The task is to find the share of N replaced by O at which ScAlIn2N4 (Pm) has a lattice parameter c of 5.9180 Å, within 0.0002 Å, using PBEsol in Quantum ESPRESSO. The choice is limited to 0, 6.25, 12.5 and 25 %, since runs are possible only there.

Starting at 12.5 %, the value is 5.9174 Å. The value is too low. With one run the direction is unknown, so a second is made at 25 %, giving 5.8957 Å. Wrong direction: the next run, at 6.25 % on the other side, gives 5.9180 Å. That lies close enough to the target of 5.9180 Å, and the search stops here.